# Matching a target ionisation energy within a set of films that contain germanium

Target: an ionisation energy of 6.540 eV, within 0.080 eV, among 10 films that contain germanium. Candidates are calculated one at a time with PBE in GPAW 26.7.0. Previously calculated band gaps of the candidates are as follows.

\begin{tabular}{lrrr}
\hline
candidate & crystal structure & film & band gap (eV) \\
\hline
SiGe3Sn2(010) & Cm & 4.3 Å, H-capped & 1.7 \\
Si2GeC(110) & Pmc2\_1 & 15.1 Å & 0.6 \\
ZrGeO4(100) & I-4m2 & 5.8 Å & 2.5 \\
Cs2GeF6(110) & Fm-3m & 9.7 Å & 5.8 \\
ZnGeN2(010) & Pna2\_1 & 9.7 Å & 1.5 \\
MgGeN2(11-20) & P3m1 & 6.5 Å & 1.0 \\
SiGe2(001) & Cmcm & 6.6 Å, H-capped & 0.8 \\
SiGeN2O(010) & Cc & 8.6 Å & 2.3 \\
Ge4Se5S3(100) & C2 & 10.2 Å & 1.3 \\
Ge3Sn(11-20) & R3m & 10.6 Å, H-capped & 0.4 \\
\hline
\end{tabular}

The choice relies on earlier results for films that contain germanium: where the band gap is larger, the ionisation energy is mostly higher.

Candidate 1, ZnGeN2(010): ionisation energy 5.982 eV.

Below target. SiGeN2O(010), whose band gap is larger at 2.3 eV, gives 6.561 eV.

This crystal satisfies the search for 6.540 eV. Total: two runs.